The aim here is to find the share of I replaced by Cl at which ZnTl2I4 (P2_1) has a band gap of 4.32 eV to within 0.05 eV. We address this with SCAN in VASP 6.6.1. Structural relaxation was carried out separately, with PBE, ahead of these calculations. Runs are available at 0, 25, 50, 75 and 100 % and at no other settings.

Beginning at 0 %, we find 3.26 eV. Because the first run was already at a limit of the range and came out too low, the remaining choices all fall on one side. 50 % was next in line and produced 3.73 eV. We are closer now but not there yet, so we went on to 75 % and found 3.89 eV. Since the previous step had not gone far enough, we moved further in the same direction, to 100 %, which gives 4.31 eV. This is close enough to 4.32 eV to satisfy the tolerance, and the search stops at this point.